### Finding a crystal with a target formation energy among crystals of space group Imm2

Among 10 crystals of space group Imm2, we search for one with a formation energy of -0.97 eV/atom, within 0.06 eV/atom, calculating each candidate in turn with PBEsol in VASP 6.6.1.

The table below shows the mean nearest-neighbour distance of every candidate, taken from earlier calculations.

| candidate | mean nearest-neighbour distance (Å) |
|---|---|
| Cs3KAg4O4 | 2.3093 |
| Co3NiRh | 2.4179 |
| AlBi3O6 | 2.0700 |
| Al3AsP2 | 2.3818 |
| LaSmNi2Rh2 | 2.7062 |
| KYCrO3 | 2.0687 |
| HfNbWN3 | 2.1565 |
| SrRu2SnO6 | 2.0532 |
| AlGa6Sb7 | 2.6477 |
| Na3LiZn2S4 | 2.4649 |

In earlier results for crystals of space group Imm2, candidates whose mean nearest-neighbour distance is larger mostly have a formation energy that is higher. This guides which one the search tries. KYCrO3 goes first, with a formation energy of -2.19 eV/atom. Too low. We turn to Na3LiZn2S4, whose mean nearest-neighbour distance is larger at 2.4649 Å, and obtain -0.94 eV/atom. The result meets the target of -0.97 eV/atom, so this crystal is the answer.